### Screening crystals of space group P2 that contain selenium for a target band gap

Among 9 crystals of space group P2 that contain selenium, we look for one with a band gap of 0.186 eV, within 0.040 eV. The band gap is calculated with PBE+D3(BJ) in GPAW 26.7.0 for one candidate after another.

The table below lists the mean atomic mass of each candidate, which is already known.

| candidate | mean atomic mass (u) |
|---|---|
| Al2AsPSe4S4 | 50.33 |
| ScTa2BiSe8 | 103.97 |
| SeS | 55.52 |
| TeSe5 | 87.08 |
| TeSe | 103.29 |
| Ta2AlBiSe8 | 102.47 |
| Ta2InBiSe8 | 109.79 |
| Ta2GaBiSe8 | 106.03 |
| Cu2WSe2S2 | 76.14 |

A useful guide comes from earlier results for crystals of space group P2 that contain selenium. Those with a higher mean atomic mass mostly have a smaller band gap, so we pick candidates with this in mind.

Our first candidate, SeS, has a band gap of 0.829 eV. The value lies above the target. Moving to a higher mean atomic mass, we calculate TeSe5, whose mean atomic mass is 87.08 u, and get 0.181 eV. This value is within the tolerance, so this crystal is the one we wanted.